**Finding the biaxial strain in the (110) plane at which Mg3CdO4 (Pm-3m) reaches the wanted minimum direct gap**

We look for the biaxial strain in the (110) plane at which Mg3CdO4 (Pm-3m) has a minimum direct gap of 4.791 eV, within 0.010 eV. All runs use GLLB-SC in GPAW. Before these calculations, all structures had been relaxed with PBEsol. Only the settings -1, 0, +1 and +2 % are available for runs.

Starting at +1 % gives 4.619 eV. The value is too low. With one run the direction is unknown, so we try 0 %, which gives 4.793 eV.

This is close enough to the target, and the search ends after two runs. Exactly 4.791 eV would follow at about +0.01 %, interpolating between the runs.